Among 12 crystals of space group I-4m2 that contain phosphorus, the target is an effective hole mass of 0.151 mₑ to within 0.006 mₑ. Calculations use LDA in CP2K 2026.2 and treat one candidate at a time. Earlier calculations give the band gap of each candidate, listed below.

| candidate | band gap (eV) |
|---|---|
| Al3As2P | 1.43 |
| Ga2CuPS2 | 0.37 |
| Al5As2P3 | 1.39 |
| Al2InSbP2 | 0.92 |
| AlGa2P3 | 1.47 |
| Ga3As2P | 0.83 |
| AlIn2AsP2 | 0.84 |
| Al2InP3 | 1.44 |
| AlIn2SbP2 | 0.41 |
| AlGa2AsP2 | 1.35 |
| AlGa2SbP2 | 0.51 |
| Al2BAs2P | 0.71 |

The search draws on a trend seen earlier for crystals of space group I-4m2 that contain phosphorus: a larger band gap mostly comes with a larger effective hole mass.

The search begins with AlGa2P3, which gives 0.246 mₑ. That is too high, so a crystal with a smaller band gap comes next: AlIn2AsP2, with a band gap of 0.84 eV. It gives 0.153 mₑ. This value matches the target of 0.151 mₑ within the tolerance, so the search ends with this crystal.